## Lattice parameter c of Co (hcp) as a function of share of Co replaced by Au

The aim is the share of Co replaced by Au at which Co (hcp) has a lattice parameter c of 3.9846 Å, within 0.0030 Å. Runs with PBEsol in VASP are used to find it. Runs are available only at 0, 2.78, 4.17 and 6.25 %.

At 0 %, the first result is 3.9608 Å.

Run one, at the end of the available range, fell short of the target. This left settings on a single side only. The next choice was 2.78 %, with a result of 3.9866 Å.

The target of 3.9846 Å is met within the tolerance, and the search is complete.

Interpolating between the runs places exactly 3.9846 Å at about 2.56 %.